# Finding the share of Pd replaced by Pt that gives Pd2Ge (P-62m) the wanted density

Goal: find the share of Pd replaced by Pt that brings the density of Pd2Ge (P-62m) to 15.979 g/cm³ within 0.300 g/cm³, using PET-OMAD-S calculations in UPET. My runs are limited to 0, 16.7, 66.7, 83.3 and 100 %.

The first run, at 100 %, gives 16.877 g/cm³. The first run was at the end of the setting range, and its value was too high. With only one direction left, I moved to 83.3 %, which gave 15.922 g/cm³. The result is within tolerance of the target, so no further runs are needed. Total: two runs. If I interpolate between the runs, 15.979 g/cm³ itself would fall at about 84.3 %.